We search for the biaxial strain in the (0001) plane that sets the maximum zone-centre phonon frequency without LO shift of AlInAs2 (R3m) to 346 cm⁻¹ within 1 cm⁻¹. Each run uses PBE in GPAW. Calculations are available only at -2.4, -1.2, 0, +1.2 and +2.4 %.

The initial setting is 0 %. It yields 340 cm⁻¹.

The first value is too low. To learn which way to move, we run at +1.2 %. This gives 337 cm⁻¹.

A straight line through the last two runs reaches the target near -2.4 %. The nearest available setting is -2.4 %. It gives 346 cm⁻¹.

With this result inside the tolerance, the search stops.

The following table records each run in the sequence in which it was carried out.

```
strain (%),"max. phonon at Γ, no LO shift (cm⁻¹)"
0,340
1.2,337
-2.4,346
```